# Strain along [110] under uniaxial stress required for a specified mean nearest-neighbour distance in Ca3SbN (Pm-3m)

The task is to determine the strain along [110] under uniaxial stress that brings the mean nearest-neighbour distance of Ca3SbN (Pm-3m) to 2.6034 Å within 0.0006 Å. All runs use PBEsol in Quantum ESPRESSO. Only the settings -2, -1, 0, +1 and +2 % can be run.

The first run, at 0 %, gives 2.6006 Å. Stretching a crystal usually moves its atoms apart. With the value too low, this points to +1 % as the next setting. Result: 2.6021 Å.

The last two runs, joined by a straight line, give an estimate of about +1.9 %. The next run is at +2 %, the nearest setting available, and gives 2.6035 Å. This satisfies the tolerance, so no further runs are needed. Total: three runs.